# ZrC (rock salt): the pressure required for a specified heat capacity at 300 K

The question addressed here was at which pressure the heat capacity at 300 K of ZrC (rock salt) would equal 18.51 J/(K·mol of atoms) to within 0.04 J/(K·mol of atoms). It was answered with PBEsol calculations in VASP. The grid of settings comprised 0, 4, 8, 12 and 16 GPa only.

At 0 GPa, the initial calculation yielded 18.97 J/(K·mol of atoms). A value that was too high came from the first run, which used an extreme setting. The remaining settings all lay on one side, so 8 GPa was taken next, with a result of 18.50 J/(K·mol of atoms). This agreed with the target of 18.51 J/(K·mol of atoms) within the tolerance, and no more runs were needed after two runs. The setting at which exactly 18.51 J/(K·mol of atoms) would be reached, interpolated between the runs, was about 7.83 GPa.